The aim was to find the thickness of a film with (111) faces at which the mean nearest-neighbour distance of K2S (antifluorite) came to 3.2953 Å, within 0.0030 Å. The runs used CHGNet 0.3.0 in the chgnet package. Only a fixed set of settings was available for the simulations: 4.3, 8.6, 12.9 and 17.2 Å.

Starting at 8.6 Å, the calculation returned 3.2505 Å. Too low, and with only one point the direction was unknown. A second run at 17.2 Å gave 3.2375 Å. That step went the wrong way, so the next run was at 4.3 Å, on the other side. It gave 3.2940 Å. With that, the target of 3.2953 Å was met, and the search stopped.